For InN (wurtzite), the biaxial strain in the (0001) plane is varied until the mean nearest-neighbour distance comes to 2.2072 Å within 0.0006 Å. Runs use SIESTA with PBE+D3. Only the settings 0, +1, +2 and +3 % are available for runs.

Starting at +3 %, the result is 2.2084 Å. It is known that stretching a crystal usually moves its atoms apart. As the value so far is too high, +2 % is chosen next and yields 2.2052 Å. The results for +2 % and +3 % bracket 2.2072 Å, and no setting lies between them. Both miss the tolerance. +3 % is the closer, at 2.2084 Å. A straight line through the two results crosses the target at about +2.6 %.